At which biaxial strain in the (0001) plane does the strain normal to the plane of Zr4VC5 (R-3m) come to 0.470 %, within 0.090 %? This was determined from PBEsol calculations in VASP. Within this study, runs can be made at -1.5, -0.75, +0.75 and +1.5 % and at no other setting.

At -1.5 %, the initial calculation yields 0.926 %. At this stage the result was too high. It is known that a crystal that is stretched in a plane usually gets thinner across it, so -0.75 % was chosen next, giving 0.460 %. Since this result is within the tolerance, no further runs were needed. In total, the search took two runs.